Which of the crystals that contain fluorine has the band gap we need

To find which of 10 crystals that contain fluorine has a band gap within 0.200 eV of 5.314 eV, I calculated the candidates in turn with HSE06, using VASP.

For each candidate, the formation energy is known from calculations done before:

```
candidate	structure	formation energy (eV/atom)
Ca4H7F	P-43m	-1.0236
La2SeNF	C2/m	-2.6293
KCdF3	cubic perovskite	-2.5405
RbCdF3	cubic perovskite	-2.5610
NaBF4	Cmcm	-3.0904
AgBF4	Cmcm	-2.4703
VTlF8	Amm2	-2.3680
BaNiF6	R-3m	-2.6019
Ca4H3F5	P-43m	-2.7681
Li4NF	R-3m	-1.2032
```

For crystals that contain fluorine, previous results suggest that a higher formation energy tends to mean a smaller band gap, and I picked candidates accordingly.

The first candidate was NaBF4. Its band gap is 10.273 eV. Too high. Next I took Li4NF, whose formation energy is higher (-1.2032 eV/atom), and got 1.938 eV. Too low. Next I took AgBF4, whose formation energy is lower (-2.4703 eV/atom), and got 5.301 eV. So this one fits, and I did not need to look further.